### Finding the strain along [100] under uniaxial stress at which YTaSi2O8 (I-4m2) reaches a wanted uniaxial stress

I want the strain along [100] under uniaxial stress at which YTaSi2O8 (I-4m2) has a uniaxial stress of -4.818 GPa, to within 0.800 GPa. To find it, I run PBE calculations in VASP 6.6.1. For the calculations, I am limited to -2, -1, +1 and +2 %.

A first run at +2 % yields 6.099 GPa. So far the value is too high. From physics, more stretching needs more tensile stress. I therefore continue with +1 %, and the result is 3.212 GPa. A straight line through the last two runs reaches the target at about -1.8 %. The nearest available setting is -2 %, which gives -7.266 GPa. From the last two points, a straight line gives roughly -1.3 %. The closest setting I can use is -1 %, and it gives -3.490 GPa. The target of -4.818 GPa lies between the results for -2 % and -1 %, which are neighbouring settings, but neither result is within the tolerance. The closest is -1 %, with -3.490 GPa. A straight line between the two results reaches the target at about -1.4 %.